For In4NiCu7 (P-3m1), the pressure is to be found at which the mean nearest-neighbour distance equals 2.559 Å to within 0.004 Å. The question is answered by calculations with PET-OMat-S, using UPET. No settings other than 0, 4, 8, 12 and 16 GPa were considered in the calculations.

At 0 GPa, the first run yields 2.641 Å. The next run used 4 GPa, which gave 2.613 Å. This setting was chosen on the side indicated by physics, since pressure usually brings the atoms closer together and the preceding value was too high.

By a linear estimate from the last two runs, the target lies at about 11.7 GPa. The run is made at the nearest available setting, 12 GPa, and gives 2.568 Å. Continuing in the same direction, a run at 16 GPa is made, as the last step fell short. It yields 2.549 Å. Between the neighbouring settings 12 GPa and 16 GPa the result passes through the target 2.559 Å, but neither setting gives a value within the tolerance. A straight line through the two results meets the target at about 13.9 GPa. The closer setting is 12 GPa, with 2.568 Å.